For HfSnO4 (Cmmm), the aim is a mean nearest-neighbour distance of 2.063 Å, within 0.001 Å, by adjusting the biaxial strain in the (001) plane. Each run is calculated with r2SCAN in VASP 6.6.1. Calculations are available only at -1, -0.5, 0, +0.5 and +1 %.

Starting at 0 %, the result is 2.069 Å.

Since stretching a crystal usually moves its atoms apart and the present value is too high, -0.5 % is the natural next setting. It yields 2.063 Å. The result meets the target of 2.063 Å within the tolerance, so the search stops here.